We wanted to find the strain along [001] under uniaxial stress at which W2MoSi5Ge (Cm) had a uniaxial stress of −4.6 GPa, give or take 0.4 GPa. For that we ran SevenNet-0 in SevenNet. Only the settings -3, -1.5, +1.5 and +3 % are admissible for the calculations.

We opened with a run at +1.5 %. It returned 2.1 GPa. At this point the value was too high. We knew that more stretching needs more tensile stress, so we moved to −3 %, which gave −4.5 GPa. That was within the tolerance, so we stopped there.